The task is to find which of 14 crystals of four elements has a volume per atom of 14.436 Å³, within 0.500 Å³. The volume per atom is calculated for one candidate at a time, with PBEsol in VASP 6.6.1. Each candidate's mean atomic mass is known already. These values are listed below.

```json
[
  {"candidate": "Hf3CoRu2B3", "structure": "Amm2", "mean atomic mass (u)": 92.1},
  {"candidate": "SiGeSnN4", "structure": "I2_12_12_1", "mean atomic mass (u)": 39.4},
  {"candidate": "Pd2Ir2Si3Ge", "structure": "Pm", "mean atomic mass (u)": 94.3},
  {"candidate": "LaGdAg4Sn4", "structure": "P4mm", "mean atomic mass (u)": 120.2},
  {"candidate": "NaLiAg6I8", "structure": "F-43m", "mean atomic mass (u)": 105.8},
  {"candidate": "TaReSi2Pb2", "structure": "C2/m", "mean atomic mass (u)": 139.6},
  {"candidate": "ZrAlW2C4", "structure": "C2/m", "mean atomic mass (u)": 66.7},
  {"candidate": "ScAl2Ag3O6", "structure": "C2/m", "mean atomic mass (u)": 43.2},
  {"candidate": "ZrGe2SnO6", "structure": "Pm", "mean atomic mass (u)": 45.1},
  {"candidate": "ZrHf2SiC2", "structure": "P3m1", "mean atomic mass (u)": 83.4},
  {"candidate": "YSc3In2N6", "structure": "Amm2", "mean atomic mass (u)": 44.8},
  {"candidate": "TiAl2BiO6", "structure": "R32", "mean atomic mass (u)": 40.7},
  {"candidate": "Sc2CuAgS4", "structure": "I-42m", "mean atomic mass (u)": 48.7},
  {"candidate": "SrTiFe2O6", "structure": "R3", "mean atomic mass (u)": 34.3}
]
```

Since earlier results for crystals of four elements show that a higher mean atomic mass mostly comes with a larger volume per atom, we choose the next candidate with this in mind.

The search starts with LaGdAg4Sn4, for which the result is 23.428 Å³. Since the result is above the target, we turn to a crystal with a lower mean atomic mass, namely ZrAlW2C4 (66.7 u). It gives 10.582 Å³. The linear estimate from the last two results is a mean atomic mass of roughly 82.8 u. Among those left, ZrHf2SiC2, at 83.4 u, is nearest, and its calculation gives 14.432 Å³. The search is thus finished after three runs, since this crystal is the one we set out to find.